Finding the biaxial strain in the (001) plane that gives TiNbN2 (P4/mmm) a specified density

For TiNbN2 (P4/mmm), the biaxial strain in the (001) plane is sought at which the density equals 7.01 g/cm³ within a tolerance of 0.01 g/cm³. The calculations are done with optB86b-vdW in VASP. Calculations can be carried out only at the following settings: -2.4, -1.6, -0.8 and 0 %.

Starting at 0 %, the calculation gives 6.92 g/cm³. It is known that stretching a crystal usually lowers its density. As the value so far is too low, the next setting lies on the side this indicates, and the run at −1.6 % gives 7.10 g/cm³.

The straight line through the two most recent results meets the target at roughly −0.80 %. At −0.8 %, the nearest setting available, the result is 7.01 g/cm³. This is within the tolerance, and the search ends here.